## Search over biaxial strain in its plane for a set ionisation energy in SnSe2 (single layer)

PBEsol calculations in VASP are used to find the biaxial strain in its plane that gives SnSe2 (single layer) an ionisation energy of 6.23 eV. A result within 0.02 eV counts as a match. The settings that can be computed are -1.5, 0, +1.5 and +3 %.

Starting at 0 % gives a value of 5.98 eV.

This is too low. One run does not show which way to go, so a second run is made at +1.5 %. It gives 6.12 eV.

The next setting comes from a straight line through the last two runs, which gives about +2.7 %. The nearest available choice is +3 %. The run there gives 6.24 eV.

The result meets the target within the tolerance. No further runs are needed.